Finding a target band gap among crystals that contain hafnium

This page records a search among 13 crystals that contain hafnium for a band gap of 0.216 eV, within 0.030 eV. Each candidate is calculated in turn with PBE+rVV10L in VASP 6.6.1. The calculations were done on structures that had previously been relaxed with PBE+D3(BJ). Known values of mean atomic mass for all candidates are given in the following table.

```
candidate          mean atomic mass (u)
ZrHfSe2S2 (P3m1)                     82
ZrHfCl8 (P2)                         55
HfSeS (P3m1)                         97
HfPtS4 (P2/m)                        84
Hf2SeS3 (P3m1)                       89
HfSnSe2S2 (P3m1)                     87
HfSe2 (CdI2 type)                   112
Hf2TeSe2S (Pm)                      112
HfTaTe4 (P2/m)                      145
HfTeS (P3m1)                        113
HfPtTe4 (P2/m)                      147
Zr2HfTeSe5 (Cm)                      98
Hf2TeS3 (P3m1)                       97
```

Previous calculations on crystals that contain hafnium mostly show a smaller band gap for those with a higher mean atomic mass. The search was guided accordingly.

The first candidate is HfSeS, for which 0.530 eV is obtained. The value lies above the target, and a candidate with a higher mean atomic mass is taken: HfSe2 (112 u), which gives 0.221 eV. This crystal matches the target of 0.216 eV within the tolerance and is taken as the result of the search.